Adjusting biaxial strain in the (0001) plane to set the mean nearest-neighbour distance of Nb5MoC3N3 (P3m1)

Calculations with r2SCAN in VASP were used to find the biaxial strain in the (0001) plane that brings the mean nearest-neighbour distance of Nb5MoC3N3 (P3m1) to 2.179 Å within 0.001 Å. Calculations are available only at -1.5, -0.75, 0, +0.75 and +1.5 %.

The first run, at +0.75 %, gives 2.193 Å.

The result is too high. The side of the next step is fixed by the fact that stretching a crystal usually moves its atoms apart, and the run at −0.75 % gave 2.179 Å.

With this result inside the tolerance, the search is complete. It required two runs.